I look for a basal-plane Drude plasma energy of 4.910 eV, within 0.100 eV, among 8 crystals of space group P-6m2. The calculations are done with r2SCAN in the unnamed code, one crystal at a time. Earlier calculations give me the Fermi velocity for each candidate, as follows.

```
candidate  mean Fermi velocity (×10⁵ m/s)
Cu2SnSb                               8.7
V2CN                                  4.2
TiTaN2                                3.8
HfTiN2                                5.0
HfTaN2                                5.0
ZrTaN2                                4.6
RuMoGe                                5.4
NiCu3                                 5.8
```

I rely on a pattern seen earlier for crystals of space group P-6m2: those with a higher Fermi velocity mostly show a higher basal-plane Drude plasma energy. For HfTaN2, the first candidate, I find 3.655 eV. Too low, then. I move to NiCu3, whose Fermi velocity is higher at 5.8 ×10⁵ m/s, and get 6.887 eV. From a linear estimate based on the last two results, the target should lie near a Fermi velocity of 5.3 ×10⁵ m/s. The closest remaining candidate is RuMoGe (5.4 ×10⁵ m/s). It gives 4.976 eV. That meets the target 4.910 eV within the tolerance, so the search ends with this crystal.